Problem: from 12 crystals of space group P3m1 that contain nitrogen, find a crystal with a shear modulus of 160 GPa (tolerance 5 GPa). The shear modulus is computed with PET-OMAD-S in UPET 0.3.1 for one candidate at a time. Earlier calculations give the following values of formation energy for the candidates.

| candidate | formation energy (eV/atom) |
|---|---|
| AlGaIn4N6 | −0.28 |
| Hf2TiCN2 | −1.66 |
| YScGaN3 | −1.31 |
| HfMoN | −0.89 |
| Ti2NbCN2 | −1.47 |
| WSiN2 | −0.70 |
| AlGa3In2N6 | −0.48 |
| B3AsPN | −0.10 |
| Sc3GaIn4N8 | −0.72 |
| TaW5CN5 | −0.16 |
| GaInAs2N4 | 0.36 |
| HfV2CN2 | −1.14 |

For crystals of space group P3m1 that contain nitrogen, earlier results suggest that a higher formation energy usually comes with a lower shear modulus, so the choice follows that trend.

We start with YScGaN3, which gives 72 GPa.

The last value is too low. Choosing a lower formation energy leads to Hf2TiCN2, with a formation energy of −1.66 eV/atom, which gives 168 GPa.

A straight line through the last two results puts the target at a formation energy of about −1.63 eV/atom. Of the remaining candidates, Ti2NbCN2 comes nearest (−1.47 eV/atom) and gives 161 GPa.

Since this value is within the tolerance of the target, the crystal is the one sought, found after three runs.